At which share of Si replaced by Ge does the formation energy of Si3N4 (P6_3/m) come to -0.077 eV/atom, within 0.050 eV/atom? To answer this, PET-OMat-S calculations are run in UPET 0.3.1 at several settings. No run can be made at settings other than 0, 16.7, 50, 83.3 and 100 %.

Starting at 50 %, the calculation returns -0.619 eV/atom. This is below the target, and a single run does not show which way to move, so a second run is made at 100 %. It gives -0.104 eV/atom. The search is complete after two runs, because this value is within the tolerance.